Locating a wanted maximum zone-centre phonon frequency without LO shift among crystals of space group P3m1 that contain carbon

Among 9 crystals of space group P3m1 that contain carbon, one with a maximum zone-centre phonon frequency without LO shift of 654.7 cm⁻¹ within 2.0 cm⁻¹ is the goal. We compute the maximum zone-centre phonon frequency without LO shift candidate by candidate with PET-OMat-S in UPET 0.3.1. The table below lists the mean atomic mass of each candidate, which is already known.

```
candidate,mean atomic mass (u)
TiVSnC,57.38
HfTa3Al2C2,99.92
Ta4WCN4,97.57
V4WCN4,45.56
ZrGeSnC,73.64
Si14GeC,29.86
Si2Ge2PbC,70.11
Nb4WCN4,62.35
TaW3CN3,98.31
```

Earlier results indicate that, within crystals of space group P3m1 that contain carbon, the maximum zone-centre phonon frequency without LO shift is mostly lower where the mean atomic mass is higher. This trend guides the selection. First in line is V4WCN4, with a calculated maximum zone-centre phonon frequency without LO shift of 710.6 cm⁻¹. That is too high, so the next candidate has a higher mean atomic mass: Ta4WCN4, at 97.57 u. It gives 680.0 cm⁻¹. The value lies above the target, and HfTa3Al2C2, with a higher mean atomic mass of 99.92 u, comes next. The calculation yields 653.8 cm⁻¹. This crystal is the one the search looks for, so the search ends.